Which of 13 crystals of two elements has a density of 16.5 g/cm³, within 0.6 g/cm³? The density is calculated with PBE in the unnamed plane-wave code, one candidate at a time.

Known values of mean atomic mass for the candidates:

```
candidate    structure  mean atomic mass (u)
Cd4Te            Pm-3m                   115
SiC            WC type                    20
Si2C3           P6/mmm                    18
CdF4             Im-3m                    38
PdRe           WC type                   146
Ir2Pb      cubic Laves                   197
MoS          NiAs type                    64
Ca2S3            P-3m1                    35
Tl2H3             R-3m                    82
TiC2              Pmmm                    24
B6N             P6/mmm                    11
Ge4P            I4/mmm                    64
CoH4              R-3m                    13
```

Among crystals of two elements, a higher mean atomic mass mostly goes with a higher density, according to earlier results. The search uses this.

1. The first result, for Tl2H3, is 8.0 g/cm³.
2. The value is too low, so Ir2Pb is tried next for its higher mean atomic mass of 197 u. It gives 17.4 g/cm³.
3. This is above the target. A candidate with a lower mean atomic mass should help, and PdRe has one, at 146 u. Its result is 16.4 g/cm³.

This is the crystal that was looked for, and the search ends.